### Searching among crystals of space group Cm for a target band gap

Among 14 crystals of space group Cm, we look for one with a band gap of 0.70 eV, within 0.05 eV. Each candidate is calculated in turn, using HSE06@PBE in GPAW. We take the structures as relaxed with PBE+D3(BJ), a separate method from the one behind the tabulated values. We already have the mean atomic mass for all candidates. These values are listed here.

```
candidate      mean atomic mass (u)
SiGe5AsP5                        52
PtSn2Se4S2                       90
Al3Ga2InSe4S2                    60
Al2SeS                           41
GaInSeS                          74
GaB5P2N4                         20
BiAs3Te5Se                      115
In6TeSe2S3                       89
Bi3SbTe3SeS2                    127
MgSnO2                           44
Al2In4Se3S3                      71
Zr2CdHgP3Cl3                     69
GeSn2Se4S2                       77
YBi2SbS6                         82
```

For crystals of space group Cm, previous results suggest that the band gap is mostly smaller where the mean atomic mass is higher. The choice is guided by this.

The first candidate is GaInSeS, with a band gap of 1.41 eV. That is too high, so next we take a crystal with a higher mean atomic mass: PtSn2Se4S2, whose mean atomic mass is 90 u. It gives 0.71 eV. With 0.71 eV, PtSn2Se4S2 meets the target of 0.70 eV, after two runs.